The question is which strain along [001] under uniaxial stress brings the Fermi velocity of InCuAg (I4mm) to 12.63 ×10⁵ m/s, within 0.01 ×10⁵ m/s. Calculations with r2SCAN in VASP answer it. The available settings are -0.5, 0, +0.5 and +1 %. No others can be run.

At +1 %, the first result is 12.71 ×10⁵ m/s. The first setting lay at the edge of the range. The resulting value was too high. The search could only continue in one direction. It continued with +0.5 %. The value there is 12.66 ×10⁵ m/s. Fitting a straight line to the last two points puts the target at about +0.20 %. The run at 0 %, the nearest option, gives 12.63 ×10⁵ m/s. The result lies within the tolerance. No further runs are needed.